To find the pressure at which Al2Cu (I4/mcm) has a lattice parameter c of 4.870 Å within 0.003 Å, runs at several settings are calculated with EAM in LAMMPS. Calculations are available only at 0, 2.5, 5 and 7.5 GPa.

The first run, at 2.5 GPa, gives 4.891 Å. So far the value is too high. It is known that pressure usually shortens the lattice parameters, and this points to 5 GPa as the next setting. The calculation there gives 4.871 Å. The run at 5 GPa gives 4.871 Å, which meets the target of 4.870 Å. This ends the search after two runs.